One of 14 crystals of space group P6_3/mmc that contain silicon with a density of 1.7 g/cm³, within a tolerance of 0.3 g/cm³, is sought. The candidates are calculated in turn with PET-OMat-S, using UPET.

The table below lists the known mean atomic mass of each candidate.

| candidate | mean atomic mass (u) |
|---|---|
| LaZnSi | 77 |
| LaIr3SiGe | 136 |
| Li9Si4 | 13 |
| CaNi2Si | 46 |
| CrCoSi | 46 |
| NiSiGe | 53 |
| V3Si | 45 |
| NiPdSi | 64 |
| CoNiSi | 49 |
| TaSi | 105 |
| Ta3SiC2 | 99 |
| NiPtSi | 94 |
| PdSi2 | 54 |
| LaCuSi | 77 |

Among crystals of space group P6_3/mmc that contain silicon, earlier results indicate that the density is mostly higher where the mean atomic mass is higher. The candidates are selected with this in mind. As the first candidate, CoNiSi is taken. Its density comes out as 7.5 g/cm³. This result is too high, so a crystal with a lower mean atomic mass is taken next: Li9Si4, with a mean atomic mass of 13 u. It gives 1.5 g/cm³. The result lies within the tolerance of the target, so this is the crystal that was looked for, and the search is concluded after two runs.